Exercise: the strain along [010] under uniaxial stress that gives Sc2In2P3F3 (C2) a chosen minimum direct gap

The minimum direct gap of Sc2In2P3F3 (C2) is to reach 0.51 eV, within 0.01 eV, by a suitable choice of strain along [010] under uniaxial stress. Calculations with PBEsol in VASP find it. The search is restricted to -3, -1.5, 0, +1.5 and +3 %, since no other settings can be run.

At +1.5 %, the first run gives 0.48 eV.

The value is below the target, but one point gives no direction. A second run at +3 % gives 0.51 eV. The result meets the target 0.51 eV within the tolerance, so no further run is needed.